The question is at which biaxial strain in the (001) plane the volume per atom of VAl3 (I4/mmm) reaches 14.620 Å³, within 0.040 Å³. Calculations with r2SCAN+rVV10 in VASP 6.6.1 are used to answer it. No settings other than 0, +1.2, +2.4 and +3.6 % can be run.

The initial run is made at 0 % and gives 14.356 Å³. The value so far is too low. It is known that stretching a crystal usually gives it more volume. The next run therefore uses +2.4 %, which gives 14.917 Å³. The last two runs define a straight line that meets the target at roughly +1.1 %. The setting +1.2 % lies closest to this. It gives 14.637 Å³. This meets the target of 14.620 Å³ within the tolerance. Three runs were needed in total.